We are looking among 12 crystals of space group I4mm for one with a formation energy of −0.7641 eV/atom, to within 0.1000 eV/atom. Each candidate is calculated separately with LDA in VASP. From earlier calculations we already know the mean nearest-neighbour distance of every candidate. Here they are:

```json
[
  {"candidate": "Ba4BiSb", "mean nearest-neighbour distance (Å)": 3.516},
  {"candidate": "ZrTiPb2O6", "mean nearest-neighbour distance (Å)": 2.041},
  {"candidate": "SnPb4Te2S3", "mean nearest-neighbour distance (Å)": 2.885},
  {"candidate": "HfWO5", "mean nearest-neighbour distance (Å)": 1.859},
  {"candidate": "Sn2Pb3TeSe4", "mean nearest-neighbour distance (Å)": 2.971},
  {"candidate": "SrPdGe3", "mean nearest-neighbour distance (Å)": 2.628},
  {"candidate": "InBiTeO2", "mean nearest-neighbour distance (Å)": 2.429},
  {"candidate": "SrMg2InGe", "mean nearest-neighbour distance (Å)": 2.838},
  {"candidate": "GaBiTeO2", "mean nearest-neighbour distance (Å)": 2.324},
  {"candidate": "LaLuMgO4", "mean nearest-neighbour distance (Å)": 2.030},
  {"candidate": "LaRuSi3", "mean nearest-neighbour distance (Å)": 2.494},
  {"candidate": "Fe2Co2Ni", "mean nearest-neighbour distance (Å)": 2.374}
]
```

A useful guide for crystals of space group I4mm: in earlier results, a larger mean nearest-neighbour distance mostly came with a higher formation energy. We choose candidates with this in mind.

1. For HfWO5, the first candidate, the formation energy is −2.8790 eV/atom.
2. Too low. The next candidate is SrPdGe3, with a larger mean nearest-neighbour distance of 2.628 Å, and it gives −0.6373 eV/atom.
3. The linear estimate says a mean nearest-neighbour distance of about 2.585 Å. We pick LaRuSi3, whose mean nearest-neighbour distance of 2.494 Å is the closest available, and obtain −0.7550 eV/atom.

This is close enough to the target of −0.7641 eV/atom, and the search ends with this crystal after three runs.